This search finds the strain along [001] under uniaxial stress for which the volume per atom of ScPt3 (Cu3Au type) equals 15.507 Å³ within 0.010 Å³. Calculations: PBEsol, the unnamed code. The search is limited to 0, +1.5, +3 and +4.5 %. Runs at other settings are not possible.

Starting at 0 % yields 15.438 Å³. The value so far is too low. Since stretching a crystal usually gives it more volume, the next setting is +1.5 %. It gives 15.514 Å³.

This is within the tolerance, so the search ends. Exactly 15.507 Å³ would need about +1.36 %, by interpolation between runs.